Consider 17 crystals of four elements. Using PBE in Quantum ESPRESSO 7.5, we calculate the volume per atom candidate by candidate until one reaches 10.11 Å³ within 0.80 Å³.

For each candidate we already know the mean atomic mass, as shown in the following table.

```
candidate	mean atomic mass (u)
Zr2Nb3C2N3 (I4mm)	52.72
TiNbAl2Co4 (P-4m2)	53.81
La2AlPtPb2 (Imm2)	152.38
Zr2Si3GeN8 (C2/m)	32.24
RbKLa2Se4 (C2/m)	89.78
Al3Ga2As3N2 (Cm)	47.32
TiTaNbCo9 (P4mm)	71.01
BaHfAl2O6 (Imm2)	46.58
Ba2TiSnO6 (Amm2)	53.72
Ba2FeMoO6 (Fm-3m)	52.24
ZrTaCN (R3m)	74.55
SrLi3GaTe4 (P-43m)	76.51
LiNbMoO6 (R3)	32.42
Ba2TiSnO6 (P4/mmm)	53.72
BaCaTi2O6 (I4mm)	36.91
Cu2AuAsS4 (P-42m)	65.90
In6PtGe2O9 (Fm-3m)	65.18
```

Among crystals of four elements, earlier results show that a higher mean atomic mass mostly goes with a larger volume per atom. This trend helps us decide which candidate to try next.

For Al3Ga2As3N2, our first candidate, the result is 17.56 Å³.

The value lies above the target, so the next candidate should have a lower mean atomic mass. We take Zr2Si3GeN8, with 32.24 u, and obtain 10.64 Å³.

We have therefore found the crystal we were looking for, after two runs in total.